At which pressure does the density of YTaO4 (P-4m2) come to 8.755 g/cm³, within 0.020 g/cm³? This was determined from PET-OMAD-S calculations in UPET 0.3.1. Only the settings 0, 3, 6 and 12 GPa are accessible in the present set of runs.

At 0 GPa, the initial calculation yields 8.261 g/cm³. At this stage the result was too low. It is known that pressure raises the density, so 3 GPa was chosen next, giving 8.393 g/cm³. A straight line through the last two runs reaches the target at about 11.2 GPa. The nearest available setting, 12 GPa, gives 8.748 g/cm³. This lies within the tolerance, and the search for 8.755 g/cm³ ended after three runs.